## Determination of the pressure at which TiTaAl2 (Pmmm) attains a specified Fermi velocity

The pressure at which the Fermi velocity of TiTaAl2 (Pmmm) reaches 4.16 ×10⁵ m/s, within 0.01 ×10⁵ m/s, is sought. It is determined by calculations with PBEsol in VASP 6.6.1. Calculations are available only at the settings 0, 1.5, 3 and 6 GPa.

Starting at 0 GPa, the calculation yields 4.10 ×10⁵ m/s. At the outermost setting used in the first run, the value came out too low, which leaves only the settings on one side. Of these, 1.5 GPa is taken next and gives 4.13 ×10⁵ m/s.

On a straight line through the last two results the target lies near 3.0 GPa. This is approximated by 3 GPa, which gives 4.16 ×10⁵ m/s. The target of 4.16 ×10⁵ m/s is thus reached within the tolerance, and the search ends here.